At which share of Mo replaced by Ta does the longitudinal speed of sound of Mo (bcc) come to 5.05 km/s, to within 0.20 km/s? Calculations with PET-OMAD-S in UPET 0.3.1 are used to answer this. Calculations are available only at the following settings: 0, 25, 50, 75 and 100 %.

The search begins at 0 %, where the result is 6.06 km/s. At the extreme setting used first, the value was too high. This leaves only the settings on one side to be tried. The run at 25 % gives 5.36 km/s.

The direction of the last step was correct, but its size was too small. Continuing in the same direction, the run at 50 % gives 4.50 km/s. The search ends without a setting that satisfies the tolerance. The results for 25 % and 50 %, which are adjacent among the available settings, bracket the target of 5.05 km/s, yet both fall outside the tolerance. The nearest result is 5.36 km/s, at 25 %. A straight line between the two points meets the target at approximately 34 %.